## Which thickness of a film with (10-11) faces gives the target surface energy in GeO2 (P3_121)

Aim: find the thickness of a film with (10-11) faces at which GeO2 (P3_121) has a surface energy of 1.247 J/m², within 0.010 J/m². Method: r2SCAN, run in the unnamed code. Calculations are limited to 3.4, 6.9, 10.3 and 13.8 Å.

The first run, at 6.9 Å, gives 1.363 J/m².

Too high. The direction is not yet known, so a second run is made at 10.3 Å. It gives 1.466 J/m².

Further from the target than before. Reversing direction, the run at 3.4 Å gives 1.247 J/m².

The result is within the tolerance. The search is complete after three runs.